**Screening crystals of space group P3m1 that contain nitrogen by band gap**

Question: which of 11 crystals of space group P3m1 that contain nitrogen has a band gap of 0.74 eV, within 0.08 eV? We calculate the band gap with WC in FLEUR, one candidate at a time. The crystal structures were relaxed beforehand with PBE, a different method from the one used here. The table lists the known mean atomic mass of each candidate.

| candidate | mean atomic mass (u) |
|---|---|
| ScGaN2 | 35.7 |
| MgGeN2 | 31.2 |
| Ga3AlN4 | 36.5 |
| Hf3Mo3CN5 | 75.4 |
| Al2GaInN4 | 36.8 |
| MgSiN2 | 20.1 |
| YAlN2 | 36.0 |
| GaInBN3 | 39.6 |
| NbAlN2 | 37.0 |
| NbVCN | 42.5 |
| MgSnN2 | 42.8 |

In earlier results for crystals of space group P3m1 that contain nitrogen, mean atomic mass and band gap mostly move in opposite directions: a higher mean atomic mass, a smaller band gap. That tells us where to look.

ScGaN2 first. Its band gap is 1.98 eV. Too high. So next a crystal with a higher mean atomic mass: NbVCN, whose mean atomic mass is 42.5 u. It gives 0.00 eV. Linear estimate from the last two results: a mean atomic mass of about 40.0 u. The closest remaining candidate is GaInBN3 (39.6 u). Result: 0.72 eV. This crystal meets the condition, and the search ends here.